## Share of Zn replaced by Mg as a handle on the volume per atom of ZnTe (zinc blende)

Using PBEsol in VASP, we vary the share of Zn replaced by Mg for ZnTe (zinc blende) until its volume per atom comes to 30.7 Å³, within 0.3 Å³. We can run the calculations at 0, 25, 50, 75 and 100 %, and at no other settings.

We start at 100 % and obtain 33.4 Å³. Since the first run already used a setting at the edge of the range and gave too high a value, only one direction is left. The run with 50 % gives 30.6 Å³. The result lies within the tolerance, and the search is done after two runs.